This section finds, by PBE calculations in VASP 6.6.1, the strain along [010] under uniaxial stress at which the mean nearest-neighbour distance of TiO2 (C2/m) comes within 0.001 Å of 1.860 Å. Calculations are available only at -2, -1, 0, +1 and +2 %.

Run 1: 0 %, result 1.864 Å. The result is too high. The next setting, -2 %, was taken on the side indicated by the fact that stretching a crystal usually moves its atoms apart. It gave 1.855 Å. By a linear estimate from the two latest runs, the target lies at about -0.9 %. The run is made at -1 %, the nearest possible setting, and gives 1.860 Å. This meets the target within the tolerance. No further runs were made.